The question is this. At which biaxial strain in the (0001) plane does the density of Mg3Zn2O5 (R-3m) reach 5.14 g/cm³, within 0.02 g/cm³? Calculations with rigid-ion Morse in LAMMPS will answer it. Calculations are available only at the following settings: -4.5, -3, -1.5 and 0 %.

The search starts at 0 %, which gives 5.05 g/cm³. The current value is too low. We recall that stretching a crystal usually lowers its density. This points to −3 % as the next setting, and the calculation gives 5.26 g/cm³. The last two runs define a straight line. It meets the target at roughly −1.3 %. The closest setting available is −1.5 %, with a result of 5.15 g/cm³. That value falls within the tolerance, and the search stops here.